The aim is to find the share of Sn replaced by Pb at which Sn (I4_1/amd) reaches a volume per atom of 29.456 Å³, to within 0.200 Å³. We use r2SCAN calculations, run in VASP. We can only run the calculation at 0, 25, 50, 75 and 100 %.

We start at 25 %, which gives 28.996 Å³. That is too low, and one run does not tell us which way to go, so we try a second run at 75 %. It gives 31.280 Å³.

The runs at 25 % and 75 % fall on either side of the target, so we go to 50 % in between and obtain 30.095 Å³. No available setting meets the target. The neighbouring settings 25 % and 50 % bracket 29.456 Å³, yet both miss the tolerance. Of the two, 25 % comes closest at 28.996 Å³, and linear interpolation puts the target at about 35 %.